Calculations with PET-OMAD-S in UPET are used to find the share of N replaced by As for which AlN (wurtzite) attains a lattice parameter c of 6.6008 Å, to within 0.0800 Å. The settings considered here are restricted to 0, 16.7, 66.7, 83.3 and 100 %.

The first run, at 83.3 %, yields 6.2957 Å.

The result falls short of the target. A second run, at 100 %, is needed to establish the direction, and it gives 6.5870 Å. The result is therefore sufficiently close to the target of 6.6008 Å, and no further runs were needed.